Which biaxial strain in the (010) plane gives VNi2 (Immm) an in-plane stress of 2.950 GPa, within 0.300 GPa? We address this with PBEsol calculations in VASP. Calculations are available only at -1.5, -0.75, +0.75 and +1.5 %.

Our first run uses -0.75 % and returns -1.709 GPa.

The result to date is too low. The next step follows from the fact that more stretching needs more tensile stress. Setting +1.5 % gives 2.833 GPa.

At +1.5 %, we obtain 2.833 GPa. This satisfies the target of 2.950 GPa.